Finding the biaxial strain in the (0001) plane that gives InBP2 (R3m) a target density

We look for the biaxial strain in the (0001) plane at which InBP2 (R3m) has a density of 4.465 g/cm³, within 0.010 g/cm³, and run PET-OMAD-S calculations in UPET 0.3.1 to find it. The data set contains runs at -1.2, 0, +1.2 and +2.4 % only.

At 0 %, the first calculation yields 4.386 g/cm³. Because the value is too low and stretching a crystal usually lowers its density, the search chooses -1.2 % next. That run returns 4.464 g/cm³. With this result inside the tolerance, the search is complete.